At what share of Se replaced by S does Hg2TeSe (P3m1) arrive at a lattice parameter c of 7.175 Å, give or take 0.006 Å? The search below answers this with LDA calculations in VASP. Runs are available at 0, 25, 50, 75 and 100 % and at no other settings.

The search begins at 100 %, where the result is 7.148 Å. Since the opening run was already at an extreme setting and fell short, the search could only move in one direction from there. It turned next to 75 %, which yields 7.175 Å. That is within the tolerance, so the search ends there, after two runs.